### Adjusting biaxial strain in the (001) plane to reach a target density in TaMnAlRu (F-43m)

We want the biaxial strain in the (001) plane at which TaMnAlRu (F-43m) has a density of 11.315 g/cm³, with a tolerance of 0.009 g/cm³. Each run is an LDA calculation in GPAW 26.7.0. The available settings are -1.5, -1, -0.5 and 0 %. Values between them cannot be run.

Starting at 0 %, the calculation gives 11.261 g/cm³. The next run uses -1 % and gives 11.379 g/cm³. This choice follows from two facts: the value so far is too low, and stretching a crystal usually lowers its density.

A linear estimate from the last two runs puts the target near -0.46 %. We use the closest available setting, -0.5 %. It gives 11.320 g/cm³. This lies within the tolerance around the target, and the search is complete after three runs.